The question here is which of 13 sheets that contain sulfur has a minimum direct gap of 1.818 eV, within 0.060 eV. The minimum direct gap is calculated with LDA in CP2K, one candidate at a time.

From earlier calculations, the mean nearest-neighbour distance of each candidate is already known. Here they are:

```
candidate	form	mean nearest-neighbour distance (Å)
TiSn2Se2S4	single layer	2.485
Sn2SeS3	2 layers	2.576
GaIn3S4	single layer	2.425
ZrPbS2F2	single layer	2.382
GaS	4 layers	2.313
ScGaS3	single layer	2.312
Ga4Se3S	2 layers	2.391
YBiSe2S	2 layers	2.754
Sb4Se3S3	2 layers	2.578
Mo3SeS5	single layer	2.398
Mo4Te2SeS5	2 layers	2.444
Sb2TeSeS	single layer	2.805
BiSbTe2S	2 layers	2.919
```

Earlier results for sheets that contain sulfur show that those with a larger mean nearest-neighbour distance mostly have a smaller minimum direct gap, so I used that to guide the choice.

The first candidate was Sn2SeS3, with a minimum direct gap of 1.056 eV.

The result lies below the target. The next candidate was GaS, with a smaller mean nearest-neighbour distance of 2.313 Å, and it gave 1.847 eV.

Since that is close enough to 1.818 eV, this crystal is the one the search was meant to find, and the search ends after two runs.